Among 11 crystals that contain magnesium, we searched for one with a band gap of 2.15 eV, within 0.20 eV, calculating one candidate at a time with CP2K at the PBE+D3(BJ) level. Structural relaxation preceded these calculations and was done with PBE.

The following table lists the mean atomic mass, already known, for each of the candidates.

| candidate | structure | mean atomic mass (u) |
|---|---|---|
| CaMg2 | P6_3/mmc | 29.56 |
| Mg3AlBS6 | Pmn2_1 | 27.55 |
| Ba2MgB6O12 | R-3 | 26.47 |
| MgHg2O3 | Cmc2_1 | 78.91 |
| SrMg2Sb2 | P-3m1 | 75.95 |
| MgZnO2 | Pm | 30.42 |
| MgSiO3 | R-3 | 20.08 |
| Na6MgO4 | P6_3mc | 20.57 |
| Mg3Zn2O5 | Immm | 28.37 |
| MgZn3O4 | R-3m | 35.56 |
| Mg3Al2S6 | Pnnm | 29.02 |

The choice among the candidates is guided by earlier results for crystals that contain magnesium, in which a higher mean atomic mass mostly came with a smaller band gap.

The search starts with MgSiO3, which yields a band gap of 5.72 eV.

Being too high, this led us to a candidate with a higher mean atomic mass, namely MgHg2O3 (78.91 u), for which the calculation gives 0.00 eV.

The value lies below the target, and the next candidate, MgZn3O4, has a lower mean atomic mass of 35.56 u. It yields 1.39 eV.

As the result is too low, Mg3AlBS6 was taken next because of its lower mean atomic mass, 27.55 u, and it gives 2.51 eV.

On a linear estimate, the target should be met at a mean atomic mass near 30.12 u. MgZnO2, with a mean atomic mass of 30.42 u, is the nearest of the remaining crystals and gives 2.16 eV.

This matches the target of 2.15 eV within the tolerance, so this crystal is the one in question.